### Picking a crystal with a given density from crystals that contain bromine

Goal: among 8 crystals that contain bromine, find one whose density is 4.47 g/cm³, allowing 0.08 g/cm³ either way. We run PET-OMat-S+D3(BJ) in UPET 0.3.1 for one candidate at a time. Here are the candidates with their known mean atomic mass:

```
candidate	structure	mean atomic mass (u)
CsRbAl2BrCl5	Imm2	52.95
Lu2PBrCl2	P2/m	88.62
CsRbIn2BrCl5	Imm2	70.52
Bi4AsSe4Br	C2/m	130.66
Rb2GeSnIBr5	Pmmm	88.87
SbBr3	C2/m	90.37
SrZrBr2O2	P4mm	61.77
CsHgBr3	P6_3mc	114.64
```

Among crystals that contain bromine, a higher mean atomic mass has mostly gone together with a higher density in earlier results, which helps guide the choice here. Our first calculation is for CsHgBr3. The result is 5.36 g/cm³. That is too high. The next candidate, SbBr3, has a lower mean atomic mass (90.37 u) and gives 4.43 g/cm³. This crystal meets the target of 4.47 g/cm³ within the tolerance, and the search ends.